For Ge (diamond), the aim is a minimum direct gap of 0.79 eV, within 0.02 eV, and the thickness of a hydrogen-capped film with (111) faces needed for it is sought through calculations with HSEsol in VASP. The crystal structures had been relaxed with PBE before these calculations. Runs could be performed at 6.7, 10, 13.3 and 16.6 Å and at no other settings.

A first calculation at 6.7 Å gives 1.21 eV. With the first run placed at the extreme end of the range and its result too high, the search could only move in one direction. 13.3 Å was therefore tried next, giving 0.85 eV.

The direction was right, the distance not. At 16.6 Å, further along, the value is 0.78 eV. Since this is within the tolerance of the target value, the search was complete after three runs.